The question was which of 10 crystals of four elements had a density of 5.54 g/cm³, within 0.10 g/cm³. The density was calculated for one candidate at a time with SevenNet-l3i5 in SevenNet 0.13.0. The search made use of the mean atomic mass, known for every candidate, as listed in the following table.

\begin{tabular}{lrr}
\hline
candidate & structure & mean atomic mass (u) \\
\hline
HfTiNb2O8 & Cmm2 & 45.01 \\
Zn4AlInO7 & P6\_3/mmc & 39.64 \\
Ti2NbP2C & P3m1 & 43.77 \\
Y6ScInN8 & C2/m & 50.33 \\
Hf2Cr3CN4 & R-3m & 58.10 \\
MgBiSbO6 & P4\_2nm & 50.12 \\
LaCdCuPd & F-43m & 105.32 \\
HfGeSn2O8 & P2/m & 51.38 \\
SrHf2PbO6 & I-42m & 74.78 \\
K2LiOs2O6 & R-3 & 51.05 \\
\hline
\end{tabular}

Previous results for crystals of four elements indicated that the mean atomic mass and the density mostly rose together, with a higher mean atomic mass usually meaning a higher density. This informed the selection. The first candidate was Y6ScInN8, whose density came out as 5.88 g/cm³. As the result lay above the target, HfTiNb2O8 was taken next for its lower mean atomic mass of 45.01 u, and it gave 6.20 g/cm³. Contrary to the rule of thumb, HfTiNb2O8 moved the result away from the target. The mean atomic mass evidently did not decide the outcome on its own, and the search went on. Since the result was too high, the next candidate was chosen with a lower mean atomic mass. This was Zn4AlInO7 (39.64 u), which gave 5.48 g/cm³. This crystal met the target within the tolerance, which concluded the search after three runs.